Using PW91 in FLEUR, we calculate the density of states near the Fermi level of 11 crystals of space group P4/mmm that contain ruthenium one at a time until one reaches 1.18 states/eV per atom, within 0.04 states/eV per atom. The crystal structures had been relaxed beforehand with a different method, PBEsol.

For each candidate, the mean atomic mass is known in advance, as the following table shows.

| candidate | mean atomic mass (u) |
|---|---|
| Al2RhRu | 64.49 |
| Co2RhRu | 80.46 |
| Ga2RhRu | 85.86 |
| NiRuSi2 | 53.98 |
| La2TiRuO6 | 52.28 |
| Al2CoRu | 53.49 |
| Ti2AlRu | 55.95 |
| NiRu | 79.88 |
| Sr2ZrRuO6 | 46.35 |
| AgRu | 104.47 |
| Ag2RhRu | 104.93 |

For crystals of space group P4/mmm that contain ruthenium, earlier results indicate that the mean atomic mass and the density of states near the Fermi level mostly rise together, with a higher mean atomic mass going with a higher density of states near the Fermi level. We let this guide the search.

We start with La2TiRuO6 and obtain a density of states near the Fermi level of 0.25 states/eV per atom. The value is too low. A higher mean atomic mass should help, so we take Ga2RhRu, whose mean atomic mass is 85.86 u, and obtain 0.34 states/eV per atom. That is too low, so the next candidate should have a higher mean atomic mass: Ag2RhRu, with 104.93 u, which gives 1.65 states/eV per atom. A linear estimate based on the last two results gives a mean atomic mass of about 98.09 u, and AgRu, with 104.47 u, is closest among the remaining candidates. Its result is 1.38 states/eV per atom. After four runs, the search stops without finding the crystal it was meant to find. The rule behind the search and the values obtained so far place the wanted mean atomic mass between 85.86 u and 104.47 u, but no remaining candidate has a mean atomic mass in that range. Of the crystals computed, AgRu came closest, with 1.38 states/eV per atom.